This page records a search for the strain along [1-100] under uniaxial stress that brings the volume per atom of HfSiC2 (P3m1) to 13.11 Å³ (tolerance 0.01 Å³), using rSCAN in VASP 6.6.1. Runs are possible at 0, +1, +2 and +3 % and at no other settings.

The first run, at +3 %, gives 13.19 Å³. The result so far is too high. Since stretching a crystal usually gives it more volume, I moved to +2 %, which gives 13.14 Å³. By a straight line through the two latest results the target lies at about +1.4 %. At +1 %, the closest available, I get 13.09 Å³. Result of the search: no setting fits. 13.11 Å³ falls between the results for the neighbouring settings +1 % and +2 %, outside the tolerance of both. Closest is +1 % (13.09 Å³). A straight line through the two results crosses the target at about +1.4 %.